## Finding the share of Au replaced by Ni that gives AuSn (NiAs type) a chosen lattice parameter a

The aim is to find the share of Au replaced by Ni at which AuSn (NiAs type) has a lattice parameter a of 4.0334 Å, to within 0.0200 Å. Each trial setting is calculated with r2SCAN using the unnamed code. Runs are available at 0, 16.7, 50, 83.3 and 100 % and at no other settings.

At 50 %, the starting point, the calculation yields 4.1264 Å. That is above the target. To learn which way to go we need a second point, and at 83.3 % the result is 4.0210 Å. With this result inside the tolerance, we stop after two runs. Interpolation between the runs puts the setting for 4.0334 Å itself at about 79.4 %.